This workflow looks for the share of Nb replaced by W that brings the density of states near the Fermi level of NbC (rock salt) to 0.36 states/eV per atom, allowing a deviation of 0.01 states/eV per atom, and answers the question with PBEsol calculations in GPAW 26.7.0. Calculations are limited to a fixed set of settings, namely 0, 37.5, 50, 87.5 and 100 %.

The search begins at 100 %, where the calculation gives 0.49 states/eV per atom. With the starting setting at the edge of what is available and its result above the target, the search can only proceed in one direction. It moves to 87.5 %, where the calculation returns 0.47 states/eV per atom. The direction of the last step was right but its size was too small, so 50 % is tried next and gives 0.42 states/eV per atom. A linear estimate based on the last two runs gives about 5 %, and the run at the nearest available setting, 0 %, results in 0.35 states/eV per atom. With this, the target of 0.36 states/eV per atom is met within the tolerance, and no further runs are needed.

Taken together, the runs described in this section are summarised below in the order in which they were made.

| share replaced (%) | DOS within 0.4 eV of the Fermi level (states/eV per atom) |
|---|---|
| 100 | 0.49 |
| 87.5 | 0.47 |
| 50 | 0.42 |
| 0 | 0.35 |